# Setting the volume per atom of Sr3Fe2O5 (Immm) by biaxial strain in the (001) plane

Calculations with PBEsol in the unnamed plane-wave code determine at which biaxial strain in the (001) plane the volume per atom of Sr3Fe2O5 (Immm) reaches 13.55 Å³, to within 0.02 Å³. No setting other than -1, -0.5, 0, +0.5 and +1 % can be run.

A first calculation at 0 % returns 13.44 Å³.

The current value is too low, and stretching a crystal usually gives it more volume. This points to +0.5 % as the next setting. It gives 13.54 Å³.

This matches the target within the tolerance. The search ends here, after two runs.